The goal is a crystal with a minimum direct gap of 1.75 eV, within 0.10 eV, from a pool of 15 crystals of space group R3m. Calculations with optB86b-vdW, run in VASP, check the candidates one by one. Before these calculations, the crystal structures were relaxed with r2SCAN. The mean atomic masses of all candidates are known from the start:

```
candidate    mean atomic mass (u)
Al3In2As3P2                 59.73
Ga3AlAs4                    66.98
Ti2Pt2SiGe                  97.77
Zn4CdSe2S3                  62.81
Al2In3As5                   77.30
ZnHgS2                      82.52
AlGa3P4                     45.01
YSc2AlN4                    32.73
KClO3                       24.51
GaAlN2                      31.18
Si3Ge5                      55.93
Mg4CdSe2S3                  46.38
Lu2YAlN4                    65.23
ScZnInO4                    41.31
Cd5Se2S3                    81.62
```

Within crystals of space group R3m, earlier results link a higher mean atomic mass to a smaller minimum direct gap in most cases. That link steers the choice.

The search starts with Zn4CdSe2S3, whose minimum direct gap turns out to be 1.24 eV. The value falls short, which calls for a lower mean atomic mass. Next comes Si3Ge5, with 55.93 u, and it yields 0.53 eV. The result for Si3Ge5 moved away from the target, against the rule of thumb, so mean atomic mass is not all that counts. The search continues. Since the result is too low, the search turns to GaAlN2, whose mean atomic mass is lower at 31.18 u. Its result is 2.75 eV. A straight line through the last two results puts the target at a mean atomic mass of about 42.33 u. Of the crystals left, ScZnInO4 comes nearest, at 41.31 u, and gives 1.84 eV. This crystal meets the target, and the search stops here.